Calculations with PBE in Quantum ESPRESSO are run on one candidate at a time to find which of 11 crystals that contain strontium has a formation energy of -2.1750 eV/atom, within 0.1000 eV/atom. Below is the mean nearest-neighbour distance of each candidate, taken from earlier calculations.

| candidate | structure | mean nearest-neighbour distance (Å) |
|---|---|---|
| Sr4Fe2NiPtO12 | I4/mmm | 2.075 |
| SrMgTeSe | R3m | 2.974 |
| Ba3SrSc2Nb2O12 | P4mm | 2.175 |
| Sr2TiSnO6 | I4/m | 2.115 |
| Sr2HfSnO6 | P4/mmm | 2.226 |
| Sr2SiCO6 | R32 | 1.653 |
| SrMnPb2 | I4/mmm | 3.102 |
| SrHfTiSnO6 | F-43m | 2.156 |
| Sr3Hg3As2P | P-6 | 3.077 |
| SrHfRu2Ge2 | Pmn2_1 | 2.610 |
| BaSr2Ti3O9 | Cmmm | 2.137 |

The choice is guided by earlier results for crystals that contain strontium: where the mean nearest-neighbour distance is larger, the formation energy is mostly higher too.

1. Starting with Ba3SrSc2Nb2O12, the calculated formation energy is -3.0681 eV/atom.
2. Below target. Next is SrHfRu2Ge2, whose mean nearest-neighbour distance is larger, at 2.610 Å. It returns -0.3631 eV/atom.
3. By a linear estimate, the target corresponds to a mean nearest-neighbour distance of about 2.319 Å. Of the remaining candidates, Sr2HfSnO6 is closest at 2.226 Å. Its result is -2.7257 eV/atom.

Search closed without a match. On the results so far and the rule guiding the search, the wanted crystal should have a mean nearest-neighbour distance between 2.226 Å and 2.610 Å, but none of the untried candidates falls within that range. The nearest result was that of Sr2HfSnO6, at -2.7257 eV/atom.